The goal is a mean nearest-neighbour distance of 2.1456 Å for Sr2HfSnO6 (P4/m), within 0.0020 Å. We vary the pressure and calculate each setting with CHGNet 0.3.0+D3(BJ) in the chgnet package. Only 0, 4, 8 and 12 GPa are available as settings for the runs.

Our first run uses 0 GPa and returns 2.1784 Å.

The current value is too high. Physics tells us that pressure usually brings the atoms closer together. On that basis we pick 4 GPa next and get 2.1605 Å.

A straight line through the last two runs reaches the target at about 7.3 GPa. The nearest available setting is 8 GPa, which gives 2.1452 Å.

This meets the target of 2.1456 Å within the tolerance, which ends the search after three runs.

The table gives the full list of runs in the order in which they were made.

| pressure (GPa) | mean nearest-neighbour distance (Å) |
|---|---|
| 0 | 2.1784 |
| 4 | 2.1605 |
| 8 | 2.1452 |